On the choice of biaxial strain in the (001) plane that gives Ag2S (Cmcm) a desired mean nearest-neighbour distance

Calculations with PBEsol in GPAW 26.7.0 are used to determine the biaxial strain in the (001) plane at which Ag2S (Cmcm) attains a mean nearest-neighbour distance of 2.4214 Å, to within 0.0005 Å. Runs are possible at no settings other than -1.5, -1, -0.5 and 0 %, so the question can be answered only to within the spacing of this set.

The search opens with a run at -0.5 %, which gives 2.4181 Å. It is known that stretching a crystal usually moves its atoms apart. With the current value too low, this fixes the side on which the search must continue, and the run with 0 % returned 2.4214 Å. This meets the target 2.4214 Å within the tolerance, which concludes the search after two runs.